Sought here is the pressure at which ZrTaNb4N6 (C2/m) attains a lattice parameter b of 3.1254 Å, within 0.0010 Å, as calculated with r2SCAN in VASP. At present, runs can be set up at 0, 2.5, 5 and 7.5 GPa only.

At 0 GPa, the first run gives 3.1325 Å. Because pressure usually shortens the lattice parameters, a value that is too high calls for a move toward 2.5 GPa. The run there gives 3.1247 Å.

That is close enough to 3.1254 Å, so the search stops after two runs. Between the runs, interpolation gives about 2.28 GPa for exactly 3.1254 Å.